### Pressure as a handle on the lattice parameter a of Ba2SrHf3O9 (P4/mmm)

Here's a search for the pressure at which Ba2SrHf3O9 (P4/mmm) has a lattice parameter a of 4.104 Å (tolerance 0.002 Å). All runs are PBEsol, done in Quantum ESPRESSO 7.5. We can only run at 0, 1.5, 3, 4.5 and 6 GPa, which means the closest match among those is the best we can report.

At 6 GPa, the first calculation comes out at 4.098 Å. The value so far is too low. Since pressure usually shortens the lattice parameters, the next setting to try is 4.5 GPa, which gave 4.109 Å. The target of 4.104 Å falls between the results for 4.5 GPa and 6 GPa, two neighbouring settings, yet neither one is close enough. 4.5 GPa comes nearest at 4.109 Å. Interpolating linearly between them puts the target at roughly 5.2 GPa.